To identify which of 10 crystals that contain nitrogen reaches a band gap of 1.379 eV within 0.200 eV, the band gap is calculated candidate by candidate with LAK as implemented in VASP 6.6.1. The crystal structures had previously been relaxed with PBEsol. Known values of the mean atomic mass for the candidates are collected in the following table.

| candidate | mean atomic mass (u) |
|---|---|
| SiGeN2O (Cc) | 29 |
| V4C3N (Pm-3m) | 32 |
| ScBN2 (P3m1) | 21 |
| Hf2TiC2N (P-3m1) | 74 |
| In2PN (R3m) | 69 |
| ScInN2 (P4/mmm) | 47 |
| Si2GeN4 (P2_1/m) | 26 |
| HfNb2WN2 (P4mm) | 96 |
| InN (rock salt) | 64 |
| Sc7GaN8 (P-6m2) | 31 |

Earlier results indicate that, within crystals that contain nitrogen, the band gap mostly falls as the mean atomic mass rises: those with a higher mean atomic mass have a smaller band gap. The search was directed on this basis.

A value of 0.000 eV is found for the first candidate, V4C3N. The result lies below the target. Accordingly, ScBN2, whose mean atomic mass of 21 u is lower, is calculated next and gives 2.513 eV. Linear estimation based on the previous two results points to a mean atomic mass of about 26 u. Accordingly, Si2GeN4, with 26 u, is calculated next, giving 4.626 eV. The value for Si2GeN4 does not follow the rule of thumb and lies further from the target. Other factors besides the mean atomic mass must therefore play a role, and the search goes on. To lower the result, a crystal with a higher mean atomic mass is selected: Sc7GaN8 (31 u). Its calculation yields 1.444 eV. This crystal meets the target within the tolerance and is thus the one being looked for.